Selection from crystals that contain magnesium for a given band gap

Looking among 13 crystals that contain magnesium for a band gap of 1.938 eV within 0.200 eV. Band gap is calculated for one candidate at a time, with PBE in Quantum ESPRESSO.

Formation energy for each candidate, from earlier calculations:

| candidate | formation energy (eV/atom) |
|---|---|
| Mg2HfSn2O8 (C2/m) | −2.2784 |
| MgGeN2 (R-3m) | −0.3250 |
| MgZn (C2/m) | −0.0590 |
| Li3Mg2 (C2/m) | −0.0376 |
| Mg2Cd2HgSe5 (P3m1) | −0.7784 |
| MgSiO3 (R-3) | −2.6785 |
| Mg2ZrO4 (spinel) | −2.9409 |
| MgSiAs2 (Pna2_1) | −0.3132 |
| MgCuGe2O4 (Pm) | −1.2294 |
| Mg3ScAg4 (Im-3m) | −0.2167 |
| MgCdGe2O4 (Pm) | −1.3801 |
| Rb2CaMgF6 (Fm-3m) | −3.3607 |
| Mg3ZnO4 (Cm) | −2.3258 |

For crystals that contain magnesium, earlier results link a higher formation energy mostly to a smaller band gap, which guides the next choice.

Mg2Cd2HgSe5 first: 0.254 eV. The result is too low, so MgCdGe2O4 follows, its formation energy lower at −1.3801 eV/atom. Result 1.993 eV. This crystal meets the target of 1.938 eV within tolerance. Search ends.